**Crystals that contain arsenic: screening for a target density**

The task is to find which of 10 crystals that contain arsenic has a density of 2.424 g/cm³, within 0.100 g/cm³. The density is calculated for one candidate at a time with HSE06+D3 in VASP 6.6.1. The mean atomic mass of each candidate, known beforehand, is given in the table below.

```
candidate,structure,mean atomic mass (u)
MgAsSe3,R-3,67
AsCl5,C2/m,42
AsPN2F4,Cm,26
SbAs3Se6,Pmc2_1,82
Sb3As5Se12,Pm,84
As2Te2Se,R-3m,97
Bi4As2Se3,P-3m1,136
SbAs3Te4Se2,Pm,101
Sb5As3Se12,Pm,89
AsSe2,C2,78
```

Earlier results for crystals that contain arsenic show that those with a higher mean atomic mass mostly have a higher density. This trend guides the choice of candidates here.

The search began with AsSe2. Its density came out as 4.677 g/cm³. Too high. Following the rule of thumb, AsCl5 was chosen next for its lower mean atomic mass of 42 u, and it gave 2.450 g/cm³. This identifies the crystal in question, and no further candidates were examined.